I want to find the pressure at which CsF (rock salt) has an effective hole mass of 1.608 mₑ, to within 0.020 mₑ. The runs use PBEsol in GPAW 26.7.0. Runs are possible only at the following settings: 0, 2, 4 and 6 GPa.

Starting at 0 GPa, the calculation gives 1.820 mₑ. The starting point was the extreme setting, and the value it produced was too high. Because no setting lies further out, the remaining candidates are all on one side. Running 2 GPa gives 1.613 mₑ. The target of 1.608 mₑ is now met within the tolerance, so the search ends after two runs.